Finding the right strain along [0001] under uniaxial stress for a chosen transverse strain in NaScO2 (R-3m)

The goal is a transverse strain of 0.12 % for NaScO2 (R-3m), give or take 0.03 %. The question is what strain along [0001] under uniaxial stress gets there. We use PET-MAD-S 1.6+D3(BJ) calculations in UPET 0.3.1 to find out. Runs were possible at a fixed set of settings only. These were -2.4, -1.2, +1.2 and +2.4 %.

The first run is at +1.2 %. It gives −0.13 %. The current value is too low. Here the physics helps, since a crystal that is stretched in one direction usually shrinks across it. The next setting is therefore −1.2 %. It gives 0.14 %. The value is within the tolerance. No further runs are needed. The runs suggest, by interpolation, that 0.12 % itself is reached at about −1.02 %.